## Adjustment of pressure to reach a set band gap for ZnSO4 (F-43m)

This search determined the pressure at which the band gap of ZnSO4 (F-43m) equalled 4.660 eV within 0.030 eV, using PBEsol in GPAW 26.7.0. The geometries used here came from an earlier relaxation with PBE. The available settings were limited to 0, 1.5, 3, 4.5 and 6 GPa, and no runs were made at other values.

The run at 0 GPa came first and gave 4.271 eV. At the outermost setting, the first run had returned a value below the target. The search continued on the one remaining side with 3 GPa, which gave 4.642 eV. The result lay within the tolerance around the target of 4.660 eV, so no further run was made.